At which share of Y replaced by Sc does the lattice parameter a of Y2Si2O7 (C2/m) come to 6.787 Å, within 0.004 Å? Calculations with HSEsol, run in the unnamed code, are used to settle this. Runs are possible only at the following settings: 0, 10, 16.67 and 25 %.

At 16.67 %, the starting point, the result is 6.764 Å. Because the result is too low and one run cannot tell which way to go, 25 % is tried as a second setting, giving 6.743 Å. A straight line through the last two runs reaches the target at about 7.5 %. The nearest available setting is 10 %, which gives 6.787 Å. This meets the target within the allowed tolerance, and the search ends with three runs in total.